We want to find the pressure at which HgPbS2 (R-3m) has a volume per atom of 20.352 Å³, allowing a tolerance of 0.090 Å³. The calculations use LDA in Quantum ESPRESSO 7.5. The calculations are restricted to the following settings: 0, 2, 4, 6 and 8 GPa.

At 4 GPa, the starting point, the result is 21.119 Å³. Because pressure lowers the volume per atom, a result that is too high tells us which side of the range to try next. We therefore choose 6 GPa and obtain 20.700 Å³.

From a straight line through the latest two values, the target falls at roughly 7.7 GPa. Running the nearest setting, 8 GPa, gives 20.320 Å³. Since this matches the target of 20.352 Å³ within the tolerance, no further runs are needed.